### Solution sheet: pressure and the maximum zone-centre phonon frequency without LO shift of NiAs (NiAs type)

For NiAs (NiAs type), the maximum zone-centre phonon frequency without LO shift should be 358.2 cm⁻¹, within 3.0 cm⁻¹. Which pressure gives this? PET-MAD-S 1.6 calculations in UPET are used to find out. We can run the calculation at 0, 5, 10 and 15 GPa only.

First run: 0 GPa. Result: 294.9 cm⁻¹. The first run sat at an end of the range. Its value was too low. So only the settings on one side are left. We try 5 GPa next and get 317.3 cm⁻¹. The last two runs give a straight line. It reaches the target at about 14.1 GPa. We run at 15 GPa, the nearest setting, and get 356.8 cm⁻¹. This is within the tolerance. The search ends.

Here are all the runs, in the order in which they were made.

| pressure (GPa) | max. phonon at Γ, no LO shift (cm⁻¹) |
|---|---|
| 0 | 294.9 |
| 5 | 317.3 |
| 15 | 356.8 |